Searching over biaxial strain in the (0001) plane for a target mean nearest-neighbour distance in ZrWSeS3 (P3m1)

At which biaxial strain in the (0001) plane does the mean nearest-neighbour distance of ZrWSeS3 (P3m1) come to 2.506 Å, within 0.002 Å? I answered this with PBE+D3(BJ) calculations in VASP 6.6.1. The settings are limited to -2.4, -1.2, 0, +1.2 and +2.4 %, so any run has to use one of them.

I began with a run at +1.2 % and got 2.517 Å. The value so far is too high. Since stretching a crystal usually moves its atoms apart, I moved to −1.2 %, which gave 2.498 Å. Drawing a straight line through the last two results, I expected the target near −0.2 %. The closest setting I could use was 0 %, which gave 2.507 Å. Since this lies within the tolerance, no further runs were needed. The search took three runs in total.